At which biaxial strain in the (001) plane does the volume per atom of LiF (rock salt) come to 8.111 Å³, within 0.020 Å³? We determine this with PBEsol in VASP. The available settings are -1.6, -0.8, 0, +0.8 and +1.6 %, and no others.

At 0 %, the first run yields 8.018 Å³. So far the result is too low, and stretching a crystal usually gives it more volume. The search therefore continues with +0.8 % and obtains 8.103 Å³. The result meets the target within the tolerance, and the search stops after two runs.